For SiSn (P6_3mc), the aim is a minimum direct gap of 0.525 eV, within 0.010 eV. The question is what biaxial strain in the (0001) plane gets there, and LDA calculations in CP2K 2026.2 answer it. Not every setting is open to calculation. Runs can be carried out at -1.5, -1, -0.5 and 0 % only.

To begin with, a calculation at -0.5 % yields 0.602 eV.

This lies above the target. A second run at -1.5 % is needed to find the direction, and it gives 0.759 eV.

The last two points, joined by a straight line, suggest about -0.01 %. Taking the nearest setting, 0 %, the result is 0.523 eV.

With that, the target of 0.525 eV is met within the tolerance after three runs.